Which of 12 crystals that contain titanium has a formation energy of -3.4179 eV/atom, within 0.0900 eV/atom? Formation energy is calculated one candidate at a time with LDA in CP2K 2026.2. Mean nearest-neighbour distance for each candidate, from earlier calculations:

```
candidate              mean nearest-neighbour distance (Å)
TiCo2Sn (Heusler)                                    2.575
TiSnSe2S2 (C2/m)                                     2.500
TiSnTeS3 (P3m1)                                      2.524
ZrTi2N3 (C2/m)                                       2.111
TiNiSi (half-Heusler)                                2.364
TiSiGe (C2/c)                                        2.538
Ti5VN6 (C2/m)                                        2.060
ZrTiC2 (C2/m)                                        2.195
La3Ti2N3O4 (I-4m2)                                   2.123
TiP (rock salt)                                      2.441
TiMoTe3S (P3m1)                                      2.612
TiO2 (Pbca)                                          1.863
```

In earlier results for crystals that contain titanium, the formation energy is mostly higher when the mean nearest-neighbour distance is larger. This is used to pick candidates.

Beginning with Ti5VN6, the result is -2.1366 eV/atom.

This is too high, so a crystal with a smaller mean nearest-neighbour distance is taken next: TiO2, whose mean nearest-neighbour distance is 1.863 Å. It gives -3.4044 eV/atom.

That meets the target. The search ends with this crystal after two runs.